**Tuning the volume per atom of MnSnSe3 (R3) by strain along [0001] under uniaxial stress**

I wanted to find the strain along [0001] under uniaxial stress at which MnSnSe3 (R3) had a volume per atom of 24.65 Å³, to within 0.03 Å³, and ran PBE calculations in VASP to find it. Runs were possible at -2, -1, 0, +1 and +2 % and at no other settings.

The starting point was 0 %, and the run there gave 24.80 Å³. With the result too high, I used the fact that stretching a crystal usually gives it more volume to pick the side of the next step. -1 % gave 24.64 Å³.

That was within the tolerance of the target, so the search stopped there. For exactly 24.65 Å³, interpolating between the runs gave a setting of about -0.94 %.